Using ABINIT 10.8.3 and PBEsol, we sought the strain along [0001] under uniaxial stress at which the density of GaN (wurtzite) comes to 6.192 g/cm³, with a tolerance of 0.007 g/cm³. We can run at -3, -2, -1 and 0 % and at no other setting.

Starting at -3 %, we obtain 6.214 g/cm³.

The value so far is too high. Since stretching a crystal usually lowers its density, the next setting is -2 %, which gives 6.179 g/cm³.

No available setting reaches 6.192 g/cm³ within tolerance. It lies between the results for the neighbours -3 % and -2 %, of which -2 % is closer, with 6.179 g/cm³. A straight line between them gives about -2.4 %.